This section determines the biaxial strain in the (001) plane for which LaTa2AlS8 (Cm) attains a density of 4.59 g/cm³, to within 0.01 g/cm³, using PBE calculations in the unnamed code. It should be kept in mind that the runs are restricted to the settings -3, -2, -1 and 0 %.

The first calculation, at 0 %, gives 4.49 g/cm³. Stretching a crystal usually lowers its density, as is known from physics. With the current value too low, this fixes the side on which the next setting lies, and -2 % was therefore run. Its result was 4.59 g/cm³. This is within the tolerance, and the search ends here after two runs.